This section looks for a minimum direct gap of 1.5 eV among 15 crystals of space group Cmcm, with a tolerance of 0.2 eV. Calculations use SCAN in VASP and are done one by one. The crystal structures were relaxed beforehand with PBEsol. For each candidate, the mean atomic mass is known in advance. The values are:

| candidate | mean atomic mass (u) |
|---|---|
| NaIO2F2 | 36.65 |
| MgAl2O4 | 20.32 |
| CaSO4 | 22.69 |
| Cs2PbO3 | 86.84 |
| Na2Si2Se5 | 55.22 |
| CsKCl2 | 60.73 |
| AgH2ClO | 32.27 |
| Ag2S | 82.60 |
| LiTaO3 | 47.18 |
| MgSO4 | 20.06 |
| SnS | 75.38 |
| MgSn2O5 | 42.71 |
| MgHf2O5 | 57.66 |
| InI | 120.86 |
| CsAgCl2 | 77.92 |

For crystals of space group Cmcm, a higher mean atomic mass mostly goes with a smaller minimum direct gap. The choice of candidate follows this.

1. The first candidate is CaSO4. Its minimum direct gap comes out at 7.3 eV.
2. This is too high. A crystal with a higher mean atomic mass is next: Cs2PbO3, with 86.84 u. It gives 2.0 eV.
3. To bring the value down, a crystal with a higher mean atomic mass is chosen. This is InI (120.86 u), which gives 1.4 eV.

That is within the tolerance, so this crystal is the one sought. The search took three runs.